# Search across crystals that contain tungsten for a given Fermi velocity

Which of the 9 crystals that contain tungsten has a Fermi velocity of 3.572 ×10⁵ m/s, to within 0.200 ×10⁵ m/s? The Fermi velocity is calculated for one candidate at a time with PBE in VASP.

The table below gives the known mean atomic mass of every candidate.

```
candidate	structure	mean atomic mass (u)
NbWCO	P3m1	76.19
CoW3	Cu3Au type	152.61
RuWN	R3m	99.64
TaWMo	Fmm2	153.58
TiAlWMo	F-43m	88.66
NbW2	I4/mmm	153.53
TaWN2	Imm2	98.20
RuW	P4/mmm	142.45
HfWSiGe	Pmmm	115.76
```

The choice of candidate is guided by earlier results for crystals that contain tungsten: in these, the mean atomic mass and Fermi velocity mostly rise together, so a higher mean atomic mass points to a higher Fermi velocity.

For the first candidate, TaWN2, the result is 5.378 ×10⁵ m/s.

Too high. The next choice is NbWCO, whose mean atomic mass of 76.19 u is lower, and it yields 1.975 ×10⁵ m/s.

From the last two results, a linear estimate places the target at about 86.52 u in mean atomic mass. Among those left, TiAlWMo is nearest, with 88.66 u, and returns 2.408 ×10⁵ m/s.

After three runs, the workflow stops without finding a suitable crystal. The rule that guided the search, taken together with the values obtained, places the required mean atomic mass between 88.66 u and 98.20 u. No untried candidate lies within that interval. The nearest value came from TiAlWMo, with 2.408 ×10⁵ m/s.